In this example we search among 10 crystals that contain niobium. The goal is a longitudinal speed of sound of 4.6 km/s, within 0.1 km/s. We run vdW-DF-cx calculations in SIESTA, one candidate after another.

Earlier calculations give the volume per atom of each candidate. The table below lists these values.

```
candidate	volume per atom (Å³)
LiNbO3 (R3c)	10.7
NbRh3 (Cu3Au type)	14.4
TaNb (CsCl type)	17.7
BaSrNb2O6 (Fm-3m)	13.4
BaNb2PbO6 (Fm-3m)	13.5
NbMo2 (Fmmm)	16.1
LiNbCl6 (R-3)	22.7
NbN (rock salt)	10.6
NbIr3 (Cu3Au type)	14.7
CsNbSe3 (cubic perovskite)	27.2
```

We can use earlier results for crystals that contain niobium. In these, a larger volume per atom usually comes with a lower longitudinal speed of sound. So the volume per atom helps us choose.

First we calculate BaSrNb2O6. The result is 7.1 km/s.

This result is too high. So we pick a crystal with a larger volume per atom. We choose LiNbCl6, whose volume per atom is 22.7 Å³. It gives 3.8 km/s.

The target is higher than this. We move to a crystal with a smaller volume per atom. That is TaNb, at 17.7 Å³. The result is 4.5 km/s.

That is a match. The crystal meets the target of 4.6 km/s, and the search ends after three runs.